To find the share of In replaced by Al that brings the mean nearest-neighbour distance of InN (wurtzite) to 2.158 Å (within 0.010 Å), I ran a series of r2SCAN calculations in VASP. For this I'm restricted to runs at 0, 25, 50, 87.5 and 100 %.

First I tried 100 %. That gives 1.887 Å. A run at one limit of the range gave a value that is too low. The search can only move inward from there. Next comes 87.5 %, with a result of 1.900 Å. The last step helped but wasn't enough, so I went further to 50 %, which comes out at 1.956 Å. That step went the right way but not far enough, so I went further, to 0 %. It gives 2.163 Å. This is close enough to 2.158 Å, so no further runs were needed.

Here are all the runs I just described, in the order I made them:

| share replaced (%) | mean nearest-neighbour distance (Å) |
|---|---|
| 100 | 1.887 |
| 87.5 | 1.900 |
| 50 | 1.956 |
| 0 | 2.163 |